The search varies the pressure until the band gap of ZrPbN2 (P3m1) matches 0.766 eV within 0.020 eV, using LDA in CP2K 2026.2. Only the settings 0, 1.5, 3, 4.5 and 6 GPa are available for this search.

The initial setting is 3 GPa, and the result is 0.466 eV. The result lies below the target. A second run at 1.5 GPa shows the direction and gives 0.593 eV. A linear estimate from the last two runs puts the target near -0.5 GPa. The run at 0 GPa, the closest setting available, gives 0.755 eV. This lies within the tolerance, so the search stops here.